**Crystals of space group R-3m: search for a prescribed volume per atom**

This section describes a search among 9 crystals of space group R-3m for one whose volume per atom equals 14.3 Å³, within 0.5 Å³. Each candidate is calculated individually with PBE in VASP.

The known values of mean atomic mass for the candidates are given below.

\begin{tabular}{lr}
\hline
candidate & mean atomic mass (u) \\
\hline
Sc3Al2N5 & 25.89 \\
GaPd3BiS2 & 94.58 \\
Rb4Au7Sn2 & 150.62 \\
Sm2Ga2Co15 & 69.69 \\
Zr4HfO10 & 46.89 \\
Li4InAuGe2 & 60.60 \\
NaInS2 & 50.48 \\
FeAg2O2 & 60.72 \\
MgSnSe2 & 75.24 \\
\hline
\end{tabular}

Earlier results for crystals of space group R-3m show that those with a higher mean atomic mass mostly have a larger volume per atom. This relation is used to guide the choice of candidates.

FeAg2O2 is taken as the first candidate. The calculated volume per atom is 12.5 Å³. Since the result falls short of the target, the next candidate should have a higher mean atomic mass. Sm2Ga2Co15, at 69.69 u, is selected and yields 13.2 Å³. On a linear estimate from the last two results, the target corresponds to a mean atomic mass of about 83.79 u. The candidate nearest to this is MgSnSe2, at 75.24 u, and the calculation gives 24.6 Å³. After three runs, the workflow stops with no result in the required range. The selection rule, applied to the values computed so far, indicates a mean atomic mass between 69.69 u and 75.24 u for the wanted crystal. None of the candidates not yet computed lies in this range. The value closest to it is 13.2 Å³, obtained for Sm2Ga2Co15.